# Search over biaxial strain in the plane normal to [001] for a target volume per atom of GaSb (zinc blende)

Which biaxial strain in the plane normal to [001] gives GaSb (zinc blende) a volume per atom of 29.0 Å³ within 0.1 Å³? Calculations with PBEsol in the unnamed plane-wave code answer this. No settings other than -2.5, -1.28, 0 and +1.67 % can be run.

At 0 %, the first calculation yields 28.5 Å³.

The search moves to +1.67 %, because the value is too low and stretching a crystal usually gives it more volume. The result there is 29.0 Å³.

This is within the tolerance, so the search ends after two runs.